Finding the biaxial strain in the (0001) plane that gives HfMoN2 (P-3m1) a chosen mean nearest-neighbour distance

Here we search for one setting. What biaxial strain in the (0001) plane brings the mean nearest-neighbour distance of HfMoN2 (P-3m1) to 2.226 Å? We accept any result within 0.001 Å. The runs use UPET with PET-OMat-S. Keep in mind that we cannot pick any setting we like. Runs exist for -1, 0, +1 and +2 % and nothing else.

We start at 0 %. The result is 2.234 Å. Physics tells us that stretching a crystal usually moves its atoms apart. The value is too high, so we step to -1 %. The result is 2.226 Å. That meets the target of 2.226 Å. The answer is -1 %, with 2.226 Å. It took two runs.